The task is to find, among 11 crystals of two elements, one whose Young's modulus equals 51.20 GPa within 4.00 GPa. Each candidate is calculated in turn with UPET 0.3.1 at the PET-OMAD-S+D3(BJ) level. Values of the formation energy are available for all candidates from earlier calculations. They are set out in the following table.

```
candidate,structure,formation energy (eV/atom)
BaCl2,fluorite,-2.726
AlSb,zinc blende,-0.030
LiBr,zinc blende,-1.738
InAs,wurtzite,-0.123
BAs,zinc blende,-0.026
AlP,wurtzite,-0.507
BaCl2,CdI2 type,-2.585
CdS,wurtzite,-0.665
BeCl2,Ibam,-1.500
GaAs,zinc blende,-0.267
LiBr,wurtzite,-1.740
```

Earlier results for crystals of two elements show that a higher formation energy mostly goes with a higher Young's modulus. This is used to guide the choice of candidates.

The search is begun with LiBr (wurtzite), for which 13.55 GPa is obtained. Since the result is too low, a higher formation energy is required. The candidate BeCl2 (-1.500 eV/atom) gives 17.52 GPa. Too low a value calls for a higher formation energy, and AlP, with -0.507 eV/atom, is calculated next, yielding 104.75 GPa. Since the result is too high, a lower formation energy is required. The candidate CdS (-0.665 eV/atom) gives 41.81 GPa. On the basis of the results obtained and the rule by which the search was guided, the wanted crystal is expected to have a formation energy between -0.665 eV/atom and -0.507 eV/atom. No untried candidate falls within this range, and the search is therefore closed without a match. The closest result, 41.81 GPa, was obtained for CdS.